This entry searches 11 crystals that contain sulfur for one with a density of 3.83 g/cm³, allowing 0.10 g/cm³. I calculate candidates in turn with LDA, using CP2K 2026.2. The mean atomic mass of each candidate is already known and is listed below.

```
candidate	structure	mean atomic mass (u)
HgSnPb3S5	I4mm	110
Mo2TeSeS2	R3m	77
ZnHgSeS	R3m	94
GeSnSb4Te4S4	Cm	94
ZnSnPb3S5	I4mm	97
Ge3Te2S	I4/mmm	84
ScS	rock salt	39
Mg2ZnCdSeS3	Cm	50
Zn2CdTe2S	Cm	88
Cd4TeSe2S	Pm	96
Pb4TeSeS2	P3m1	137
```

The choice is guided by earlier results for crystals that contain sulfur. In these, crystals with a higher mean atomic mass mostly also have a higher density. Starting with ZnSnPb3S5, the density is 6.97 g/cm³. That is too high, so the next candidate should have a lower mean atomic mass: ScS, with 39 u. It gives 3.87 g/cm³. So this is the crystal that fits the target of 3.83 g/cm³. The search ends after two runs.